Using tblite with GFN1-xTB, candidates from 12 crystals of space group Pmm2 are calculated one by one until one has a mean nearest-neighbour distance of 2.441 Å within 0.010 Å.

Already known for every candidate is its mean atomic mass, given here.

```
candidate   mean atomic mass (u)
TiW2MoS8                    64.0
GaIn5AsP5                   72.8
B8AsPN6                     17.3
Al4As3N                     43.3
AlIn3SbP3                   73.3
Si11Sn                      35.6
VW3S8                       71.6
AlGa3As2P2                  56.0
GaIn5SbP5                   76.7
Al3GaAs2P2                  45.3
Si2GeSn                     61.9
W3MoSe4S4                   91.0
```

For crystals of space group Pmm2, a higher mean atomic mass has mostly gone with a larger mean nearest-neighbour distance in earlier results. The choice is guided by that.

1. For Si11Sn, the first candidate, the mean nearest-neighbour distance is 2.422 Å.
2. Since the result falls short of the target, Al4As3N follows, with a higher mean atomic mass of 43.3 u, and yields 2.191 Å.
3. Against expectation, Al4As3N lands further from the target. Clearly mean atomic mass alone does not decide, and the search continues. Since the result falls short of the target, Si2GeSn follows, with a higher mean atomic mass of 61.9 u, and yields 2.464 Å.
4. With the value too high, AlGa3As2P2 is tried next for its lower mean atomic mass of 56.0 u. Result: 2.434 Å.

That matches the target of 2.441 Å, so this is the crystal the search was looking for. Total: four runs.